We want the biaxial strain in the (0001) plane at which MgZn (P6_3/mmc) has a strain normal to the plane of -1.507 %, give or take 0.300 %. I used CHGNet 0.3.0 in the chgnet package to find it. The runs are limited to -2, -1, +1 and +2 %.

I started at -1 %. That gives 1.204 %.

Right now the value is too high. Since a crystal that is stretched in a plane usually gets thinner across it, I moved to +1 %. The value there is -1.481 %.

That result meets the target within the tolerance. No further runs are needed.